**Finding the biaxial strain in the (001) plane at which Co2NiRuSi8 (Cmmm) reaches a given mean nearest-neighbour distance**

For Co2NiRuSi8 (Cmmm), the mean nearest-neighbour distance depends on the biaxial strain in the (001) plane. Using PET-OMat-S in UPET, we search for the biaxial strain in the (001) plane that gives 2.3340 Å, within 0.0010 Å. Consider only -2, -1, 0, +1 and +2 %, since runs at any other setting are not possible here.

At 0 %, the calculation yields 2.3411 Å. The value so far is too high. Since stretching a crystal usually moves its atoms apart, the next setting is −1 %. It gives 2.3343 Å. The tolerance is satisfied, and the search is complete.